This page follows a search among 11 crystals that contain iron for a net spin moment per atom of 0.91 μB, within 0.06 μB. Each candidate gets its own PBEsol calculation in GPAW. We start from the density of states near the Fermi level of each candidate, which earlier calculations provide. These values appear in the table below.

\begin{tabular}{lr}
\hline
candidate & DOS within 0.2 eV of the Fermi level (states/eV per atom) \\
\hline
MnFeNi3Pt3 (P4mm) & 0.786 \\
Fe2SbBr (R-3m) & 1.366 \\
MnFe2NiGe2 (P3m1) & 0.873 \\
Fe3Co3PtW (P-4m2) & 0.977 \\
FeSbTe2S2 (P-6m2) & 0.652 \\
Fe3Co2Pt (P-3m1) & 1.058 \\
In2Fe3Mo3 (R-3m) & 1.010 \\
Fe3Ni (P4/mmm) & 1.134 \\
FePt2 (I4/mmm) & 0.738 \\
FePdB (Ima2) & 0.664 \\
Fe3RuPb4 (R3) & 0.639 \\
\hline
\end{tabular}

For crystals that contain iron, earlier results link a higher density of states near the Fermi level to a larger net spin moment per atom in most cases, and we pick candidates accordingly. We begin with Fe2SbBr and obtain a net spin moment per atom of 1.25 μB. Since the value is too high, we try Fe3Ni, which has a lower density of states near the Fermi level (1.134 states/eV per atom). It gives 2.07 μB. The result for Fe3Ni moves away from the target, against the rule of thumb, so the density of states near the Fermi level does not decide everything. We need a lower result, so we take FeSbTe2S2, with a lower density of states near the Fermi level of 0.652 states/eV per atom. The calculation gives 0.23 μB. From the last two points, a straight line gave about 0.830 states/eV per atom for the density of states near the Fermi level at the target. MnFe2NiGe2, with 0.873 states/eV per atom, was nearest among those left and gave 0.92 μB. The search therefore ends with this crystal as the one we are looking for.